There are 11 crystals of two elements to choose from. The aim is a band gap of 2.00 eV, within 0.20 eV. Candidates are calculated one after the other with BLYP in the unnamed plane-wave code.

The table below gives the volume per atom for each candidate. These values come from earlier calculations.

\begin{tabular}{lr}
\hline
candidate & volume per atom (Å³) \\
\hline
InAs (zinc blende) & 31.5 \\
CaS (rock salt) & 24.2 \\
LiF (rock salt) & 8.5 \\
Ag2O (Pn-3m) & 19.6 \\
CdTe (zinc blende) & 38.7 \\
BP (zinc blende) & 12.1 \\
MgO (rock salt) & 9.8 \\
CdO (rock salt) & 14.1 \\
AlN (zinc blende) & 10.8 \\
Li2S (antifluorite) & 15.9 \\
HgS (zinc blende) & 28.9 \\
\hline
\end{tabular}

We use a rule from earlier results for crystals of two elements. In these crystals, the band gap mostly falls as the volume per atom rises. So a larger volume per atom points to a smaller band gap.

The search begins with Li2S, which gives 3.65 eV. The result is too high. The search moves to a larger volume per atom. The next candidate is CaS, at 24.2 Å³. It yields 2.54 eV. Drawing a straight line through the two latest results gives a volume per atom of about 28.2 Å³. The nearest candidate left is HgS, with a volume per atom of 28.9 Å³. Its result is 0.00 eV. The closest result of the search was 2.54 eV, found for CaS. By the guiding rule and the values obtained, the wanted volume per atom lies between 24.2 Å³ and 28.9 Å³. None of the untried candidates reaches that range. The search ends at this point.